Using MS2 in GPAW, we look for a crystal with a band gap of 1.004 eV, within 0.200 eV, among 14 crystals of space group I-4m2. The candidates are calculated one by one. The structures used here come from an earlier relaxation with PBE. We already know the mean atomic mass of all candidates. They are listed below.

| candidate | mean atomic mass (u) |
|---|---|
| Be2HgTe2Se | 92.13 |
| HfTiO4 | 48.39 |
| Cd2HgTe2Se | 126.60 |
| CsRb2KI2Br2 | 94.57 |
| SnBi2Te4 | 149.58 |
| ZrHfSi2O8 | 37.82 |
| Mg2HgTe2Se | 97.23 |
| ZrHfSiGeO8 | 41.54 |
| GeBiSbS4 | 75.94 |
| ZrHfTiSiO8 | 39.47 |
| Zr2TiSiO8 | 32.20 |
| GeBiSbSe4 | 102.75 |
| ZrHfGe2O8 | 45.25 |
| GeBiSbTe4 | 130.54 |

We pick candidates with one trend in mind. In earlier results for crystals of space group I-4m2, a higher mean atomic mass mostly came with a smaller band gap.

Our first run is for SnBi2Te4, which gives 0.000 eV. We need a higher result, which points to a lower mean atomic mass. GeBiSbTe4, with 130.54 u, gives 0.000 eV. The result is below the target. We therefore pick a crystal with a lower mean atomic mass, Cd2HgTe2Se (126.60 u), and get 0.172 eV. The value is too low, so we choose GeBiSbSe4, which has a lower mean atomic mass of 102.75 u. The calculation gives 0.000 eV. This goes against the rule of thumb: GeBiSbSe4 takes us further from the target. Clearly the mean atomic mass is not the only factor, and the search goes on. Since we are below the target, we move to a lower mean atomic mass and try Be2HgTe2Se, with a mean atomic mass of 92.13 u. This gives 0.976 eV. This is within the tolerance, so this crystal is the one we were looking for.